MgCd2S3 (P6_3mc): lattice parameter c against pressure

This search varies the pressure for MgCd2S3 (P6_3mc). The target is a lattice parameter c of 19.639 Å, give or take 0.030 Å. The calculations use SevenNet-l3i5 in SevenNet. The settings available for runs are 0, 1.5, 3, 4.5 and 6 GPa, and no others.

First run: at 0 GPa, the value is 20.241 Å.

The current value is too high. The next setting follows from physics, because pressure usually shortens the lattice parameters. We choose 3 GPa. It yields 19.904 Å.

Drawing a straight line through the last two results gives about 5.4 GPa. The nearest setting we can use is 6 GPa. There the value is 19.628 Å.

This is close enough to the target of 19.639 Å. The search is complete.